We want the biaxial strain in the (100) plane at which the mean nearest-neighbour distance of CuO (P4_2/mmc) reaches 1.9437 Å, within 0.0010 Å, and we find it with PBEsol calculations in Quantum ESPRESSO. Here the calculations cover 0, +1.5, +3 and +4.5 % and no other settings.

Running first at 0 %, we get 1.9278 Å. Right now we are too low. Here the physics helps: stretching a crystal usually moves its atoms apart. That points us to +1.5 %, which gives 1.9351 Å.

A straight line through our last two results says about +3.3 %. We pick +3 %, the setting nearest to it, and get 1.9431 Å. Close enough: the result sits within the tolerance, so the search ends here.

Below, the runs appear in the order we made them, each one as described above.

```
strain (%)  mean nearest-neighbour distance (Å)
0                                        1.9278
1.5                                      1.9351
3                                        1.9431
```